The elastic constant C11 of crystals of the WC type and the search for a given value

Using PET-OMat-S in UPET 0.3.1, I calculated the elastic constant C11 for one candidate at a time, to find which of 17 crystals of the WC type reaches 344.81 GPa within 20.00 GPa. Earlier calculations provide the formation energy for all of the candidates, which I list here.

| candidate | formation energy (eV/atom) |
|---|---|
| ErSc | 0.03 |
| VN | -1.23 |
| TaN | -1.20 |
| HfV | 0.38 |
| NbCu | 0.25 |
| TaAs | -0.51 |
| FePd | 0.00 |
| WC | -0.18 |
| WN | -0.21 |
| CoPt | -0.03 |
| CoAg | 0.44 |
| MoP | -0.68 |
| NbN | -1.15 |
| TiCu | 0.09 |
| TaP | -0.92 |
| CoRh | 0.04 |
| WSi | -0.06 |

To choose the next candidate, I relied on earlier results for crystals of the WC type: those with a higher formation energy mostly show a lower elastic constant C11.

1. For VN, the first candidate, the result was 680.90 GPa.
2. This value is too high. A higher formation energy was called for, so I chose TaAs, at -0.51 eV/atom, which gave 235.84 GPa.
3. The last two results, taken on a straight line, point to a formation energy of about -0.69 eV/atom. With -0.68 eV/atom, MoP comes nearest of the remaining candidates, and its result was 325.44 GPa.

This is the crystal I was looking for, so the search ends here.